Which of 10 crystals that contain indium has a formation energy of −0.4115 eV/atom, within 0.0400 eV/atom? The formation energy is calculated with r2SCAN in the unnamed code, one candidate at a time.

For the candidates, earlier calculations provide the volume per atom listed here.

| candidate | structure | volume per atom (Å³) |
|---|---|---|
| In5SbAs4 | Imm2 | 29.8 |
| Ti4InGeC2 | P-6m2 | 14.2 |
| Mg2InTl | F-43m | 24.8 |
| ThInNi | P-62m | 21.4 |
| GaIn2BSb4 | Pm | 29.0 |
| AlIn6As7 | Cm | 27.6 |
| Al4Ga2In2As5N3 | Pm | 18.7 |
| Sc2AlInO6 | P-6m2 | 11.7 |
| In2TeS4 | I4/m | 26.7 |
| InAgSeS | P3m1 | 21.2 |

Among crystals that contain indium, a larger volume per atom has mostly gone with a higher formation energy in earlier results. The search uses this as a guide.

In5SbAs4 is the first candidate. Its formation energy is −0.3513 eV/atom. Too high. Next comes AlIn6As7, whose volume per atom is smaller at 27.6 Å³, and it gives −0.4195 eV/atom. After two runs, the search ends with AlIn6As7, whose result of −0.4195 eV/atom meets the target of −0.4115 eV/atom.